Task: find the pressure that gives Li (bcc) a volume per atom of 19.007 Å³, within 0.200 Å³. The answer comes from PBEsol calculations done in Quantum ESPRESSO. A run can be set up at 0, 1, 2 and 3 GPa, but not at any other setting.

Starting at 0 GPa, the calculation gives 20.257 Å³. The current result is too high, and pressure lowers the volume per atom. The search therefore continues with 1 GPa, which gives 18.974 Å³. This result is close enough to the target, so no further run is needed. Interpolated between the runs, 19.007 Å³ itself lies at about 0.97 GPa.